# Screening of crystals of space group P2 for a chosen formation energy

Target: a formation energy of −2.593 eV/atom, within 0.100 eV/atom. Candidates: 9 crystals of space group P2. Each is calculated in turn with PBE in CP2K 2026.2.

For each candidate, the volume per atom was calculated earlier. The table below collects these values.

```
candidate	volume per atom (Å³)
TaAl2PO8	9.25
ZrHfTiGeO8	12.87
Zr3HfO8	12.61
YScTa2O8	12.37
CdHgTeS	28.56
ZrHfTi2Si4Ge4	16.42
SiGeSnPbO8	11.07
ZrTaVSi6	14.72
ZrTaWSi6	14.87
```

Guide for the search: earlier results for crystals of space group P2. In these, the formation energy is mostly higher where the volume per atom is larger. ZrHfTi2Si4Ge4 is calculated first. It gives −0.461 eV/atom. Since the value is too high, TaAl2PO8 follows. Its volume per atom of 9.25 Å³ is smaller. The calculation gives −2.537 eV/atom. This crystal matches the target of −2.593 eV/atom. The search is complete after two runs.